Finding the thickness of a film with (100) faces that gives K2PtH4 (I4/mmm) a chosen electron affinity

This section determines the thickness of a film with (100) faces that brings the electron affinity of K2PtH4 (I4/mmm) to 1.87 eV within 0.04 eV. The calculations use PBE0@PBE in GPAW. All structures enter these calculations after a prior relaxation with PBEsol. The calculations cover only the settings 5.7, 8.5, 11.4 and 14.2 Å.

The first run, at 11.4 Å, gives 1.76 eV. The result lies below the target. Since a single run does not show the direction, we try 14.2 Å next and obtain 1.90 eV. This meets the target 1.87 eV within the tolerance and ends the search after two runs.